At which strain along [1-100] under uniaxial stress does GaIn3Se4 (P3m1) have a volume per atom of 28.06 Å³, to within 0.03 Å³? We address this with PBE+D3(BJ) calculations in VASP. Runs were possible only at the settings -2, -1, 0, +1 and +2 %.

A first calculation at 0 % returns 28.21 Å³.

The value obtained so far is too high. Since stretching a crystal usually gives it more volume, the search moves to -2 %. This run gives 27.93 Å³.

The last two runs suggest, on a straight line, a setting of about -1.1 %. The closest available choice is -1 %, which gives 28.07 Å³.

This is close enough to the target value of 28.06 Å³. The search therefore ends.